**LiAl (Fd-3m): finding the right pressure for a target volume per atom**

At which pressure does the volume per atom of LiAl (Fd-3m) come to 13.04 Å³, give or take 0.10 Å³? We answer this with PET-MAD-S 1.6 runs in UPET. The available settings are limited to 0, 4, 8 and 12 GPa, and the answer must be sought among these.

Run 1 at 0 GPa gives 15.89 Å³. 8 GPa is the next setting to try, since the current value is too high and pressure lowers the volume per atom. It comes out at 13.81 Å³. The linear estimate says about 11.0 GPa. We ran the nearest available setting, 12 GPa, and got 13.10 Å³. That is within the tolerance, so the search stops here after three runs.